Calculations with PBE in GPAW 26.7.0 were made one candidate at a time to find which of 11 crystals that contain selenium had a minimum direct gap of 0.780 eV, with a tolerance of 0.060 eV. The table below lists the formation energy of the candidates, taken from earlier calculations.

| candidate | structure | formation energy (eV/atom) |
|---|---|---|
| Zn2CdSe3 | Imm2 | -0.68 |
| Ga4Au4TeSe6S | Amm2 | -0.22 |
| Mg3Zn4CdSe8 | Pm | -0.89 |
| CaMnSe2 | I4_1/amd | -1.14 |
| CaSe | rock salt | -2.02 |
| Ge2BiSbTeSe4 | Cm | -0.21 |
| Ge5Se2S3 | Imm2 | -0.23 |
| Mg4Te2SeS | Pm | -1.07 |
| Cd5SeS4 | R3m | -0.65 |
| In2Sb2Te5Se | Cm | -0.20 |
| Rb3NbSe4 | I-42m | -1.06 |

Among crystals that contain selenium, a higher formation energy had mostly gone with a smaller minimum direct gap in earlier results. The choice of candidates followed this trend.

Starting with Mg3Zn4CdSe8, the calculation gave 1.422 eV.

As the value was above the target, Cd5SeS4 was calculated next, having a higher formation energy, -0.65 eV/atom. It gave 0.668 eV.

By a linear estimate through the last two results, the target lay at a formation energy of about -0.69 eV/atom. Of those not yet calculated, Zn2CdSe3, at -0.68 eV/atom, came closest. It gave 0.823 eV.

The crystal examined last was accordingly the one being looked for.